The task was to find which of 14 crystals that contain molybdenum had a transverse speed of sound of 2.5 km/s, within 0.1 km/s. The transverse speed of sound was calculated with LDA in GPAW for one candidate at a time.

Before the search began, we collected the volume per atom of each candidate from earlier calculations, as shown in the table.

\begin{tabular}{lr}
\hline
candidate & volume per atom (Å³) \\
\hline
TaW2Mo (F-43m) & 15.62 \\
TaMoC2 (P-3m1) & 10.64 \\
TiTaMo2 (Heusler) & 15.42 \\
NbMo3 (P4/mmm) & 15.44 \\
Nb2WMo (P2/m) & 15.96 \\
W2Mo (I4/mmm) & 15.23 \\
CaMoS4 (I4\_1/a) & 22.20 \\
Mo6SiGe (Pm-3) & 14.25 \\
WMo (CsCl type) & 15.18 \\
TaRuWMo (F-43m) & 15.09 \\
MoN (NiAs type) & 9.54 \\
NbMo (CsCl type) & 15.90 \\
AgMo3 (Cu3Au type) & 15.01 \\
WMoPb2O8 (I-4) & 14.01 \\
\hline
\end{tabular}

Among crystals that contain molybdenum, earlier results indicated that the transverse speed of sound was mostly lower where the volume per atom was larger. The search was guided by this. TaMoC2 was taken first, and its transverse speed of sound came out at 4.2 km/s. That was too high, so a crystal with a larger volume per atom came next: Nb2WMo, whose volume per atom was 15.96 Å³. It gave 2.7 km/s. Since the value was too high, the next candidate had a larger volume per atom. This was CaMoS4, with a volume per atom of 22.20 Å³, and it gave 2.1 km/s. No crystal was found. The guiding rule, together with the values obtained so far, narrowed the expected volume per atom to the range from 15.96 Å³ to 22.20 Å³, yet no candidate left untried lay within it. The nearest value came from Nb2WMo, which gave 2.7 km/s.